### Dependence of the density of BaCaTi2O6 (Pmm2) on biaxial strain in the (100) plane

We sought the biaxial strain in the (100) plane at which the density of BaCaTi2O6 (Pmm2) reaches 5.04 g/cm³ within 0.02 g/cm³, using HSE06 calculations in the unnamed plane-wave code. Calculations are available only at the following settings: -2.4, -1.2, 0, +1.2 and +2.4 %.

We began at -1.2 %, which yields 5.12 g/cm³.

It is known that stretching a crystal usually lowers its density. As the value so far was too high, the search moved to +1.2 %, where the result was 4.95 g/cm³.

A straight line through the last two runs reaches the target at about -0.1 %. The nearest available setting, 0 %, gives 5.03 g/cm³.

The tolerance is thus satisfied, and the search terminates after three runs.